## A search for band gap among crystals of space group C2/m

Which of 15 crystals of space group C2/m has a band gap of 0.409 eV, within 0.100 eV? The band gap is calculated with revTPSS in VASP, one candidate at a time. For the record, PBEsol was used to relax the crystal structures before these values were calculated.

Here is the mean atomic mass of every candidate, which is known beforehand.

| candidate | mean atomic mass (u) |
|---|---|
| Fe3Ni | 57 |
| Hf2In2O7 | 64 |
| In3Au5O4 | 116 |
| Hf4ZnAl6Ag | 87 |
| GaInS3 | 56 |
| Co3AuSn4 | 106 |
| In2Au3Sb | 157 |
| Sc2Ti2Se7 | 67 |
| FeH4Cl2O2 | 18 |
| TiNbMo2 | 83 |
| BaMoP2O8 | 35 |
| BaCa3O4 | 40 |
| Ca3PbO4 | 49 |
| Sc2Ti2S7 | 37 |
| Sc2Ti2O7 | 27 |

Earlier results for crystals of space group C2/m show that those with a higher mean atomic mass mostly have a smaller band gap, which helps guide the choice.

First up is In3Au5O4, which gives 0.000 eV.

Since the value falls short, we turn to Co3AuSn4, with a lower mean atomic mass of 106 u. The result is 0.000 eV.

That is too low, so a crystal with a lower mean atomic mass is next: Hf4ZnAl6Ag, whose mean atomic mass is 87 u. It gives 0.000 eV.

Below target. Next is TiNbMo2, chosen for its lower mean atomic mass (83 u), and it gives 0.000 eV.

Too low, so the next pick has a lower mean atomic mass. That is Hf2In2O7, at 64 u, and it comes out at 2.800 eV.

A straight line through the last two results puts the target at a mean atomic mass of about 80 u. Of the crystals left, Sc2Ti2Se7 comes nearest, at 67 u, and gives 0.349 eV.

This is the crystal we were looking for, found after six runs.